12 crystals that contain oxygen are candidates. Target band gap: 5.42 eV, within 0.20 eV. Each is calculated in turn with PBEsol+D3(BJ) in SIESTA. All structures had been relaxed with r2SCAN before these calculations. Known mean atomic mass of the candidates:

```
candidate           mean atomic mass (u)
MgBi2O6 (P4_2/mnm)                    60
Ba2Sb2O5 (P2_1/c)                     66
MgBi2O6 (Cmmm)                        60
MgSiO3 (R3c)                          20
Ga2O3 (C2/m)                          37
Ba3BPO7 (P6_3mc)                      47
KIO3 (R3m)                            43
AlPO4 (P3_121)                        20
MgZnCd2O4 (Cmc2_1)                    47
ZnSiO3 (R3m)                          28
ZnAlInO4 (Imma)                       39
LaSO (Cmce)                           62
```

Among crystals that contain oxygen, a higher mean atomic mass has mostly gone with a smaller band gap in earlier results. The choice follows this.

Run 1 is Ba3BPO7, with band gap at 3.62 eV. The value lies below the target, and a candidate with a lower mean atomic mass is taken: ZnSiO3 (28 u), which gives 2.25 eV. The result for ZnSiO3 goes the wrong way. Mean atomic mass does not decide everything. Search goes on. Since we are below the target, we move to a lower mean atomic mass and try MgSiO3, with a mean atomic mass of 20 u. This gives 5.44 eV. That meets the target. The search ends with this crystal after three runs.